The question was which of these 8 crystals of space group P-4m2 reaches a minimum optical phonon frequency of 45.1 cm⁻¹, give or take 5.0 cm⁻¹. I worked through them one by one with RPBE+D3 in VASP 6.6.1.

The table below lists the mean nearest-neighbour distance of each candidate, which I took from earlier calculations.

\begin{tabular}{lr}
\hline
candidate & mean nearest-neighbour distance (Å) \\
\hline
B2SbAs & 2.16 \\
In2SbAs & 2.74 \\
Al2SbAs & 2.55 \\
GaBP2 & 2.12 \\
AlBP2 & 2.12 \\
Ga2SbAs & 2.55 \\
InBP2 & 2.18 \\
InAlSb2 & 2.74 \\
\hline
\end{tabular}

Earlier results for crystals of space group P-4m2 show that those with a larger mean nearest-neighbour distance mostly have a lower minimum optical phonon frequency, so I used that to guide my choice.

1. I began with Al2SbAs and found a minimum optical phonon frequency of 78.4 cm⁻¹.
2. The result exceeded the target, and a candidate with a larger mean nearest-neighbour distance was chosen, In2SbAs at 2.74 Å. This gave 40.9 cm⁻¹.

That makes this the crystal I was after, matching 45.1 cm⁻¹ closely enough.